Density of states near the Fermi level of crystals of space group P3m1 that contain palladium: selection of a candidate

The question is which of 10 crystals of space group P3m1 that contain palladium has a density of states near the Fermi level within 0.02 states/eV per atom of 0.46 states/eV per atom. WC calculations in FLEUR are done for one candidate at a time. The calculations used crystal structures relaxed with PBEsol.

For all candidates the mean atomic mass is known in advance. The values are:

| candidate | mean atomic mass (u) |
|---|---|
| InCuPd2 | 97.8 |
| CuPdSnSb | 102.6 |
| In2NiAgPd | 100.5 |
| Co2Ni3Pd | 66.7 |
| AlIn5Pd3 | 102.3 |
| CuAuPd2 | 118.3 |
| CuPd2Sb | 99.5 |
| AuPdSnSb | 136.0 |
| AgPdSnSb | 113.7 |
| InAu2Pd | 153.8 |

The choice was guided by earlier results for crystals of space group P3m1 that contain palladium, in which a higher mean atomic mass mostly comes with a lower density of states near the Fermi level.

For the first candidate, CuPdSnSb, the result is 0.36 states/eV per atom.

Since the value is too low, the next candidate should have a lower mean atomic mass. InCuPd2 (97.8 u) is chosen and gives 0.47 states/eV per atom.

The result matches the target of 0.46 states/eV per atom, so this is the crystal sought. The search took two runs.